Step by step: choosing the biaxial strain in the (001) plane for a wanted band gap in Al2GaInS5O (P1)

We searched for the biaxial strain in the (001) plane at which Al2GaInS5O (P1) had a band gap of 1.50 eV, allowing a deviation of 0.02 eV. All runs used PBEsol in the unnamed code. We restricted ourselves to -3, -1.5, 0, +1.5 and +3 %, because no calculations could be carried out at any other setting.

As a starting point we chose +1.5 %. The result was 1.04 eV.
The result was too low. With only one point we could not know which way to go, so a second run at 0 % followed. It gave 1.28 eV.
From the last two points, a straight line gave about -1.4 % for the target. The nearest available setting was -1.5 %. It gave 1.46 eV.
The last step went the right way but not far enough. We moved further, to -3 %, and got 1.51 eV.
That result fell within the tolerance of the target, and we ended the search after four runs.

To review the procedure, the table below shows every run in the order in which it was performed.

```
strain (%),band gap (eV)
1.5,1.04
0,1.28
-1.5,1.46
-3,1.51
```